The aim is to find the pressure giving Mg2GeSnO6 (R3) a maximum zone-centre phonon frequency without LO shift of 649.03 cm⁻¹, accurate to 2.00 cm⁻¹. Each run is a PBEsol calculation in the unnamed plane-wave code. Any answer must be taken from the settings that can actually be run, which are 0, 2, 4 and 8 GPa.

The search begins with a run at 4 GPa, giving 669.24 cm⁻¹.

The value is too high, but one run alone does not tell us which way to move. A second run at 8 GPa gives 689.43 cm⁻¹.

Drawing a straight line through the last two results puts the target at roughly 0.0 GPa. We therefore run at 0 GPa, the closest setting available, and get 647.95 cm⁻¹.

This meets the target of 649.03 cm⁻¹ within the tolerance, so no further runs are needed.